## Screening crystals of three elements by effective hole mass

Which of 13 crystals of three elements has an effective hole mass of 1.49 mₑ, within 0.10 mₑ? The effective hole mass is calculated with PBE in SIESTA 5.4.2, one candidate at a time. The geometries come from an earlier relaxation with r2SCAN.

For every candidate, earlier calculations provide the band gap, listed below.

| candidate | structure | band gap (eV) |
|---|---|---|
| TiGe3O8 | C2/m | 1.6 |
| Rb2CO3 | P6_3/mcm | 3.9 |
| MgGeN2 | R-3m | 2.4 |
| NaAg7O4 | R-3m | 0.6 |
| HfSn5N8 | I-4 | 0.4 |
| Tl2CO3 | P6_3/mcm | 0.6 |
| La3AlO6 | Cm | 3.1 |
| ScAlN2 | P3m1 | 2.8 |
| YNbO4 | Cmmm | 2.2 |
| Y2CdSe4 | spinel | 0.6 |
| In2HgSe4 | I-4 | 0.8 |
| AlGaS3 | Cc | 2.3 |
| ScTaO4 | I4_1/a | 3.8 |

Earlier results for crystals of three elements show that those with a larger band gap mostly have a larger effective hole mass, which helps guide the choice.

1. For the first candidate, NaAg7O4, the calculated effective hole mass is 0.62 mₑ.
2. Too low, so the next pick has a larger band gap. That is TiGe3O8, at 1.6 eV, and it comes out at 1.44 mₑ.

The candidate TiGe3O8 meets the target with 1.44 mₑ, after two runs.